## Which of the crystals of space group R-3m has the wanted band gap

There are 11 crystals of space group R-3m to choose from. We want one whose band gap is 4.04 eV, to within 0.10 eV. The band gap is calculated for each candidate in turn, with the unnamed code at the HSE06 level. We did not relax the structures again here. They had already been relaxed with PBEsol.

We list the mean atomic mass of each candidate, which is already known.

\begin{tabular}{lr}
\hline
candidate & mean atomic mass (u) \\
\hline
Pb4SeS3 & 125.49 \\
Zr2Hf2TiSe10 & 91.80 \\
NaCoO2 & 28.48 \\
ZrSn3S8 & 58.65 \\
ZnPb6Te7 & 157.27 \\
NiO & 37.35 \\
YSc2Ga2N5 & 38.83 \\
Mg8Te3Se4S & 57.82 \\
CsCrS2 & 62.26 \\
CuScO2 & 35.12 \\
K4PI & 52.38 \\
\hline
\end{tabular}

We pick candidates using earlier results for crystals of space group R-3m. In that group, a higher mean atomic mass mostly means a smaller band gap.

Candidate 1 is Mg8Te3Se4S. It gives 1.35 eV. Since the value is too low, we look for a lower mean atomic mass. NaCoO2 has 28.48 u. It gives 4.09 eV. The result is close enough to the target. So this crystal is the one we wanted.